At which pressure does NiCu2Se3 (P-6m2) reach a lattice parameter a of 3.9711 Å, within 0.0040 Å? PBE calculations in VASP 6.6.1 answer this. The search is restricted to the settings 0, 1.5, 3, 4.5 and 6 GPa.

At 0 GPa: 3.9938 Å. Value too high. Since pressure usually shortens the lattice parameters, next: 3 GPa, giving 3.9493 Å. The last two runs, joined by a straight line, point to about 1.5 GPa. At 1.5 GPa, the closest available, the result is 3.9703 Å. The result is close enough to 3.9711 Å, so the search is complete after three runs.